## Screening crystals that contain tin for a specified minimum direct gap

This experiment searches 10 crystals that contain tin for a minimum direct gap of 1.5 eV, with a tolerance of 0.2 eV. The minimum direct gap of each candidate is obtained separately with PBE0 in VASP. Structural relaxation preceded these calculations and was done with r2SCAN.

The mean atomic mass of each candidate is already known and is listed below.

| candidate | structure | mean atomic mass (u) |
|---|---|---|
| Ti3SnPb2O9 | P4/mmm | 54.71 |
| Sr2ZrSnO6 | I4/m | 48.12 |
| SrSnO3 | Pnma | 50.87 |
| KScSn2O6 | Amm2 | 41.75 |
| Sn2Bi2O7 | Fd-3m | 69.76 |
| Sr2TiSnO6 | I4/m | 43.78 |
| Ba2TiSnO6 | Amm2 | 53.72 |
| CdAg2SnS4 | Ama2 | 71.89 |
| Ba2SnPbO6 | Fm-3m | 69.66 |
| ZrPtSn2Se8 | C2/m | 96.29 |

Earlier results for crystals that contain tin show that those with a higher mean atomic mass mostly have a smaller minimum direct gap. This guides the choice of candidates.

First to be calculated is Sr2ZrSnO6, with 6.6 eV. Since the value lies above the target, ZrPtSn2Se8 is chosen for its higher mean atomic mass of 96.29 u. Its result is 1.4 eV. The crystal sought has thus been found, and the search is complete.